At which biaxial strain in the (0001) plane does the mean nearest-neighbour distance of ZnCd2Hg2Te5 (R3m) come to 2.829 Å, within 0.001 Å? I used MACE-MPA-0 calculations in MACE to find out. I can only run the calculation at the following settings: -0.75, 0, +0.75 and +1.5 %.

The first run, at 0 %, gives 2.822 Å. The current value is too low. From physics, stretching a crystal usually moves its atoms apart. The next setting is therefore +1.5 %, and there the value is 2.835 Å.

Taking the last two runs and joining them by a straight line gives about +0.81 % for the target. Running +0.75 %, the closest available, gives 2.829 Å. The result meets the target of 2.829 Å within the tolerance, so the search ends after three runs.